## Search over biaxial strain in the (0001) plane for a target density of ZnGaPS (R3m)

The aim is to find the biaxial strain in the (0001) plane at which ZnGaPS (R3m) has a density of 4.278 g/cm³ to within 0.005 g/cm³. Each run is an LDA calculation in GPAW. Calculations are available only at -1.5, -1, -0.5 and 0 %.

The first run, at 0 %, gives 4.250 g/cm³. Because stretching a crystal usually lowers its density, a value that is too low points to -0.5 % as the next setting. That run gives 4.281 g/cm³. The tolerance is met, and the search concludes.